To pin down the biaxial strain in the (001) plane at which Al5GaAs6 (Pmm2) had a minimum direct gap of 1.050 eV, within 0.010 eV, a series of LDA runs was made in GPAW. Only a fixed set of settings was available for the simulations: -1.2, 0, +1.2 and +2.4 %.

At 0 %, the starting point, the result was 1.301 eV. Too high, and with only one point the direction was unknown. A second run at +2.4 % gave 1.055 eV. This result fell within the tolerance, so no further runs were needed. In all, the search took two runs.